For 10 crystals of space group Pmmm that contain oxygen I look for a lattice parameter a of 3.33 Å, allowing 0.04 Å. The lattice parameter a is calculated in SevenNet with SevenNet-l3i5, one candidate after another.

The mean atomic mass of each candidate is already known and is listed below.

```
candidate   mean atomic mass (u)
HfSn3O8                       55
Si3GeO8                       24
MgCoO2                        29
NbV2MoO8                      35
Na3InO2                       36
KNaTaNbO6                     43
Si2SnPbO8                     43
HfSi2PbO8                     47
SrHfTiPbO6                    62
NbVO4                         35
```

In earlier results for crystals of space group Pmmm that contain oxygen, crystals with a higher mean atomic mass mostly had a larger lattice parameter a. I rely on this when picking the next candidate. I start with Si3GeO8 and obtain 2.74 Å. To bring the value up I take Na3InO2, whose mean atomic mass of 36 u is higher. It yields 3.33 Å. This is the crystal I was looking for.